**Nb2WS6 (P-6m2): finding the pressure that gives a chosen mean nearest-neighbour distance**

For Nb2WS6 (P-6m2), the aim is a mean nearest-neighbour distance of 2.4452 Å within 0.0004 Å. The pressure is varied, and each setting is calculated with rev-vdW-DF2 in VASP 6.6.1. The available settings for this search are 0, 0.5, 1, 1.5 and 2 GPa, so the answer has to be taken from these alone.

Starting at 0 GPa, we obtain 2.4543 Å. With the value too high, the choice of the next setting follows from the fact that pressure usually brings the atoms closer together. Accordingly, 0.5 GPa is tried next, and it yields 2.4520 Å. A straight line through the last two runs reaches the target at about 1.98 GPa. The nearest available setting is 2 GPa, which gives 2.4453 Å. This lies within the tolerance, which completes the search.